A density of 4.8 g/cm³, within 0.1 g/cm³, is sought among 12 crystals of space group Pm. Candidates are calculated one after another with MACE-MPA-0+D3(BJ) in MACE. Each candidate's mean atomic mass is known beforehand, as listed below.

| candidate | mean atomic mass (u) |
|---|---|
| Mg3Zn4CdO8 | 35.93 |
| BiSb3Te4Se2 | 124.26 |
| Zn4Te3Se | 90.41 |
| MgZn2CdSe4 | 72.92 |
| Ga2In2Sb3As | 101.16 |
| GaIn3Se4 | 91.26 |
| Sn4Se3S5 | 72.67 |
| In3SbAs2 | 102.68 |
| Zn2CdHgSe2S2 | 83.23 |
| Zn3BeCd4S8 | 56.95 |
| Ge5Sn3 | 89.91 |
| MgCdSn2O4 | 54.77 |

Earlier results for crystals of space group Pm suggest a rule. A higher mean atomic mass mostly comes with a higher density. Candidates were chosen with this in mind. The search begins with Zn2CdHgSe2S2, which gives 5.7 g/cm³. The result is too high. The next crystal, MgCdSn2O4, has a lower mean atomic mass of 54.77 u. It yields 5.6 g/cm³. This exceeds the target. Mg3Zn4CdO8 is chosen next, since its mean atomic mass of 35.93 u is lower. The result is 4.8 g/cm³. The crystal meets the condition. The search took three runs.